**Crystals of three elements screened by elastic constant C11**

Which of 12 crystals of three elements had an elastic constant C11 of 73.35 GPa, to within 10.00 GPa, was determined by calculating one candidate at a time with GFN1-xTB in tblite 0.8.0. The following table gives the mean nearest-neighbour distance of the candidates, as found in earlier calculations.

```
candidate         mean nearest-neighbour distance (Å)
In3AsP2 (P3m1)                                   2.59
Be4CdTe5 (I-4m2)                                 2.45
In6AsP5 (P-4m2)                                  2.59
Ti5C2N3 (R-3m)                                   2.08
Al4As3P (R3m)                                    2.40
Al3AsP2 (P-3m1)                                  2.55
AlIn3P4 (P3m1)                                   2.51
Ag5Br4F (I4/mmm)                                 2.63
Si2SnC5 (P3m1)                                   1.73
Si2Ge7Sn (R3m)                                   2.49
Ga2In3P5 (I-4m2)                                 2.49
Al2AsP (F-43m)                                   2.39
```

Among crystals of three elements, a larger mean nearest-neighbour distance had mostly gone with a lower elastic constant C11 in earlier results, and the candidates were chosen accordingly. The search started with Al2AsP, for which the result was 97.10 GPa. This was too high, so a crystal with a larger mean nearest-neighbour distance came next: Si2Ge7Sn, with 2.49 Å. It gave 109.02 GPa. Against the rule of thumb, the result for Si2Ge7Sn lay further from the target than before. The mean nearest-neighbour distance thus did not account for everything, and the search proceeded. A result that high called for a larger mean nearest-neighbour distance. The next candidate, In3AsP2, with a mean nearest-neighbour distance of 2.59 Å, gave 94.71 GPa. The result exceeded the target, and Ag5Br4F, whose mean nearest-neighbour distance was 2.63 Å, was chosen for its larger mean nearest-neighbour distance. It gave 66.75 GPa. With this result, the crystal that had been sought was found after four runs.